**Setting the electronic permittivity of CaF2 (fluorite) by share of Ca replaced by Mg**

The aim is to find the share of Ca replaced by Mg at which CaF2 (fluorite) has an electronic permittivity of 2.163 to within 0.008, using PBEsol in Quantum ESPRESSO. The settings open to us are limited to 0, 25, 50, 75 and 100 %.

At 0 % the result is 2.315. Starting from an extreme setting gave a value above the target. That leaves only the settings on one side, and 50 % comes next, at 2.267. That step went the right way but not far enough, so we moved on to 100 %, which gives 2.163. That falls within the tolerance, which ends the search after three runs.